This search looks for the share of Sb replaced by As that brings the lattice parameter c of Al5Ga3Sb8 (Cm) to 6.94 Å (tolerance 0.03 Å). Calculations use PET-OMat-S+D3(BJ) in UPET 0.3.1. The available settings are limited to 0, 12.5, 62.5, 75 and 100 %, and the answer must be sought among these.

First run at 0 %: 7.53 Å. Since the first run already used an extreme setting and its value was too high, the search can only move one way. 12.5 % is next and gives 7.46 Å. That moved toward the target but fell short, so a run further on at 62.5 % gives 7.18 Å. Good direction, too small a step. Going further to 75 % gives 7.09 Å. From a straight line through the two latest results, the target should be near 96 %. At 100 %, the closest option, the result is 6.95 Å. Close enough to 6.94 Å, so we're done.